For Ga4As3P (P3m1), the pressure is varied until the mean nearest-neighbour distance comes to 2.388 Å, within 0.003 Å. The calculations use PET-OMat-S in UPET. No settings other than 0, 1.5, 3, 4.5 and 6 GPa can be run.

Run 1, at 3 GPa: 2.415 Å. Because pressure usually brings the atoms closer together, a value that is too high calls for a move toward 4.5 GPa. That run gives 2.400 Å. The last two results, joined by a straight line, reach the target at about 5.7 GPa. At 6 GPa, the nearest available setting, the result is 2.386 Å. This matches the target within tolerance. Three runs in total.